AlPO4 (P6_422): biaxial strain in the (0001) plane required for a target volume per atom

The biaxial strain in the (0001) plane is sought at which AlPO4 (P6_422) has a volume per atom of 14.387 Å³, within 0.020 Å³, using calculations with SevenNet-0 in SevenNet. No settings other than -2, -1, 0, +1 and +2 % were accessible to the calculations.

The search starts at +1 %, which gives 14.662 Å³.

The result is too high, and because stretching a crystal usually gives it more volume, the search moves to 0 %, where the value is 14.562 Å³.

By a linear estimate from the last two runs, the target lies at about -1.7 %. The nearest setting, -2 %, yields 14.339 Å³.

The target lies between the results at -2 % and 0 %, so the next run is at -1 %, between them. It gives 14.456 Å³.

The search ends without a match. The settings -2 % and -1 % are neighbours whose results bracket the target of 14.387 Å³, though both miss the tolerance. The closest result is that of -2 %, at 14.339 Å³, and a linear estimate puts the target at about -1.6 %.